**Adjusting the biaxial strain in the (11-20) plane to give ZrNb2MoN4 (P-3m1) a chosen volume per atom**

The aim is a volume per atom of 11.07 Å³ for ZrNb2MoN4 (P-3m1), within 0.03 Å³, by changing the biaxial strain in the (11-20) plane. Each setting was calculated with PET-OMAD-S, using UPET 0.3.1. Keep in mind that we can only run the calculations at -2, -1, 0, +1 and +2 %, so the answer has to be one of those settings.

A first run at 0 % gives 10.77 Å³.

The current result is too low, and stretching a crystal usually gives it more volume. Putting those two together, the next setting to try was +2 %. It gave 11.06 Å³. Since this is within the tolerance, the search is finished, with two runs in total.